Runs with PBE in SIESTA 5.4.2 are used to pin down the strain along [010] under uniaxial stress at which the transverse strain of NiPtSi2 (Pmc2_1) equals 0.3 %, to within 0.1 %. Only -2, -1, +1 and +2 % are on offer as run settings.

The first run, at -2 %, gives 0.7 %. Current result too high. Physically, a crystal that is stretched in one direction usually shrinks across it. That points towards +1 %, which returns -0.3 %.

By a linear estimate the target sits at about -0.8 %, so the next run is at the nearest available setting, -1 %. Result: 0.3 %. This meets the target of 0.3 % to within the tolerance, and the search ends.